A target effective hole mass among crystals of space group R3m

This search looks for an effective hole mass of 2.431 mₑ, within 0.090 mₑ, among 15 crystals of space group R3m. Each candidate is calculated in turn with WC in SIESTA. Previous calculations provide the band gap for all candidates. The table below collects them.

\begin{tabular}{lr}
\hline
candidate & band gap (eV) \\
\hline
KClO3 & 4.507 \\
Zn3Be2Se2S3 & 2.156 \\
CsClO3 & 4.726 \\
Zn5Se4S & 1.428 \\
Al3InP4 & 1.058 \\
Zn2Cd3Te5 & 0.746 \\
ZnAlPSe & 2.094 \\
SnPbSeS & 0.388 \\
SrZrO3 & 3.322 \\
ZnAlInO4 & 1.882 \\
Zn2AsI & 0.321 \\
Al5Sb2P3 & 0.310 \\
AlGa6As3P4 & 0.964 \\
BaTiO3 & 2.178 \\
Mg3CdSeS3 & 2.402 \\
\hline
\end{tabular}

Earlier results for crystals of space group R3m show that a larger band gap mostly goes with a larger effective hole mass. This trend guides the choice of candidates.

The first candidate is Zn5Se4S. Its effective hole mass comes out as 0.267 mₑ.

The result is too low. We therefore pick a crystal with a larger band gap: CsClO3, at 4.726 eV. It gives 2.574 mₑ.

We draw a straight line through the last two results. It places the target near a band gap of 4.522 eV. The nearest remaining candidate, KClO3 at 4.507 eV, gives 2.401 mₑ.

With this result inside the tolerance, the search identifies this crystal and stops.